# Picking a crystal from films with (10-10) faces by its surface energy

Among 17 films with (10-10) faces, the search looks for one whose surface energy comes to 1.82 J/m², give or take 0.06 J/m², calculating candidates one by one with PBEsol in GPAW 26.7.0.

Each candidate's mean nearest-neighbour distance has been calculated before, and those values are collected below.

| candidate | crystal structure | film | mean nearest-neighbour distance (Å) |
|---|---|---|---|
| LiTlGe(10-10) | P6_3mc | 7.8 Å | 2.66 |
| LiYSi(10-10) | P-62m | 18.0 Å | 2.74 |
| ZnS(10-10) | wurtzite | 6.6 Å | 2.24 |
| Na3Bi(10-10) | P6_3/mmc | 14.0 Å | 3.04 |
| CoCu(10-10) | NiAs type | 8.5 Å | 2.41 |
| CrPtTe4(10-10) | P-3m1 | 3.4 Å | 2.63 |
| Na3P(10-10) | P6_3/mmc | 12.8 Å | 2.75 |
| MoN(10-10) | NiAs type | 5.0 Å | 2.06 |
| ZnAl2(10-10) | CdI2 type | 9.7 Å | 2.69 |
| BaNaBi(10-10) | P-62m | 14.8 Å | 3.33 |
| FePd(10-10) | NiAs type | 6.9 Å | 2.56 |
| VAlC2(10-10) | P6_3mc | 8.6 Å | 1.93 |
| HgS(10-10) | P3_221 | 8.3 Å | 2.37 |
| CsCdBr3(10-10) | P6_3/mmc | 6.6 Å | 2.92 |
| PdTe(10-10) | NiAs type | 10.8 Å | 2.73 |
| CsC8(10-10) | P6/mmm | 8.6 Å | 1.61 |
| NaLi6Sc(10-10) | R-3m | 7.2 Å | 2.94 |

For films with (10-10) faces, previous calculations show that those with a larger mean nearest-neighbour distance usually have a lower surface energy, and the search makes use of this trend. To start with, HgS(10-10) is calculated and gives 0.64 J/m². Since the value is below the target, the search moves to a crystal with a smaller mean nearest-neighbour distance, namely CsC8(10-10) (1.61 Å), which gives 2.69 J/m². Joining the last two results with a straight line points to a mean nearest-neighbour distance of about 1.93 Å. Among those still untried, VAlC2(10-10) (1.93 Å) is nearest, and its result is 1.83 J/m². That is within the tolerance, so this crystal is the one the search was looking for, found after three runs.